Target band gap among crystals that contain magnesium

We screen 14 crystals that contain magnesium for a band gap of 4.217 eV, within 0.200 eV, calculating one candidate after another with revPBE in SIESTA 5.4.2. The underlying structures come from a prior relaxation with PBE.

Each candidate's mean atomic mass is already available, as listed below.

| candidate | structure | mean atomic mass (u) |
|---|---|---|
| MgHgC2O6 | R-3 | 34 |
| MgZn5Se3S3 | P3m1 | 57 |
| ScAlMgO4 | R3m | 23 |
| MgPbSeS | R3m | 86 |
| MgZnSn2O6 | R3 | 42 |
| MgZnSi2O6 | R3 | 24 |
| Mg3ZnO4 | Cmmm | 25 |
| Mg3ZnSe4 | Cmmm | 57 |
| MgIrP2 | R3m | 70 |
| Mg2Mn6CN | P4/mmm | 40 |
| Mg3Cd | P6_3/mmc | 46 |
| MgRuP2 | R3m | 47 |
| Mg2CdO3 | Immm | 35 |
| MgZnGe2O6 | R3 | 33 |

The choice is guided by earlier results for crystals that contain magnesium: where the mean atomic mass is higher, the band gap is mostly smaller. The search begins with MgZnSn2O6, at 1.925 eV. To raise the result, ScAlMgO4 is chosen for its lower mean atomic mass of 23 u. It gives 4.318 eV. This is within tolerance of the target, 4.217 eV, so this crystal is the one sought. The search took two runs.